### Screening crystals that contain gallium by minimum direct gap: a guide for beginners

This search asks which of 14 crystals that contain gallium reaches a minimum direct gap of 0.97 eV, with a tolerance of 0.10 eV. The calculations use PBE+D4 in VASP 6.6.1 and treat the candidates one by one. Before we start, it helps to look at what earlier calculations tell us. The following table gives the mean nearest-neighbour distance for each candidate.

```
candidate    structure  mean nearest-neighbour distance (Å)
AlGaSbAs          P3m1                                2.510
Ga2AsP            P3m1                                2.381
GaAlN2          Pmc2_1                                1.901
Ga3InN4           P3m1                                1.966
GaAs          wurtzite                                2.450
GaSe               R3m                                2.454
AlGa2As3          P3m1                                2.452
AlGaIn2As4        Pmm2                                2.512
GaInN2           P-4m2                                2.020
Ga3InTe2Se2       P3m1                                2.575
GaInSe2            R3m                                2.569
GaAl3N4          P-4m2                                1.898
AlGa4SbAs4        Imm2                                2.480
AlGa2Sb3          P3m1                                2.650
```

A helpful pattern comes from earlier results for crystals that contain gallium: when the mean nearest-neighbour distance is larger, the minimum direct gap is mostly smaller. We use this to decide where to look.

1. To get started, we calculate AlGaIn2As4 and obtain 0.28 eV.
2. This is too low, so we next try a crystal with a smaller mean nearest-neighbour distance: Ga2AsP, whose mean nearest-neighbour distance is 2.381 Å. It gives 1.01 eV.

So this is the crystal we were looking for, with a result close enough to 0.97 eV. The search took two runs.